Matching a target maximum zone-centre phonon frequency without LO shift within a set of crystals of space group P3m1

Sequential HSE06 calculations in the unnamed plane-wave code are used to identify, among 12 crystals of space group P3m1, a crystal with a maximum zone-centre phonon frequency without LO shift of 846.67 cm⁻¹ within 20.00 cm⁻¹.

Earlier calculations give the bulk modulus of each candidate:

| candidate | bulk modulus (GPa) |
|---|---|
| AlWN2 | 268 |
| Ta2NbSiC4 | 220 |
| AlAgS2 | 82 |
| HfTa2SiC4 | 195 |
| ZrTa2SiC4 | 191 |
| InNiAuSn | 101 |
| WMoSi2C4 | 248 |
| MgHfN2 | 185 |
| GaB2SbAs2 | 99 |
| Al2GaSbAs2 | 66 |
| NiAuSnSb | 103 |
| VMoSi2C4 | 236 |

Among crystals of space group P3m1, previous calculations indicate that those with a higher bulk modulus mostly have a higher maximum zone-centre phonon frequency without LO shift, which is used to select the next candidate. Initial candidate: ZrTa2SiC4, with 721.39 cm⁻¹. The value falls short of the target. VMoSi2C4, whose bulk modulus is higher at 236 GPa, is calculated next. It gives 847.33 cm⁻¹. As this result lies within tolerance of the target value, this crystal is the one sought.